## Tuning the mean nearest-neighbour distance of MgGeN2 (P3m1) by share of Ge replaced by Si

We searched for the share of Ge replaced by Si that brought the mean nearest-neighbour distance of MgGeN2 (P3m1) to 1.8775 Å, to within 0.0050 Å, using PET-OMAD-S calculations in UPET 0.3.1. Only a fixed set of settings was available for the simulations: 0, 33.3, 66.7 and 100 %.

Starting at 100 %, the calculation returned 1.7860 Å. An extreme setting opened the search and produced a value below the target. The next step therefore went the only way left, to 66.7 %, where the result was 1.8037 Å.

Since the last step had not gone far enough, a run at 33.3 % followed. It gave 1.8224 Å. The result moved toward the target without reaching it, so the search continued to 0 %, which gave 1.8762 Å. With that, the target of 1.8775 Å was met, and the search stopped.